For MnGeO3 (R-3), we look for the strain along [0001] under uniaxial stress that brings the band gap to 0.93 eV, allowing a deviation of 0.01 eV, and we do so by running LDA calculations in VASP 6.6.1. The crystal structures used here had been relaxed beforehand with r2SCAN. We should keep in mind that runs are possible only at -3.6, -2.4, -1.2 and 0 %.

At 0 %, the first calculation gives a value of 1.07 eV. A value that is too high at an end of the range tells us which way to go, since settings exist on one side only. The next step is -2.4 %, and this run gives 0.98 eV.

A straight line through the last two runs reaches the target at about -3.7 %. The nearest available setting is -3.6 %, which gives 0.93 eV. This meets the target of 0.93 eV within the tolerance, which brings the search to an end.